Adjusting share of P replaced by Sb to reach a specified density in Al3In3As2P4 (Cm)

At which share of P replaced by Sb does the density of Al3In3As2P4 (Cm) reach 4.428 g/cm³, within 0.040 g/cm³? Calculations with PBE in CP2K 2026.2 are used to find it. Runs are possible at 0, 25, 50, 75 and 100 % only.

The first run, at 75 %, gives 4.609 g/cm³.

Too high. To find the direction, a second run follows at 100 %, giving 4.743 g/cm³.

From the last two runs, a linear estimate gives roughly 41 %. The closest setting that can be used is 50 %. It yields 4.450 g/cm³.

This matches the target within tolerance. Three runs in total.